Question: what pressure gives Al3NiCu (P3m1) a lattice parameter c of 4.860 Å, within 0.005 Å? Runs at several settings with PBEsol in VASP answer it. The available settings are 0, 2.5, 5 and 10 GPa. Runs at other values are not possible.

Starting at 10 GPa, the value comes out as 4.787 Å. So far the result is too low. From physics we know that pressure usually shortens the lattice parameters. Following that, the next run is at 2.5 GPa, which gives 4.858 Å. With this, the target 4.860 Å is met within the tolerance. The search is complete.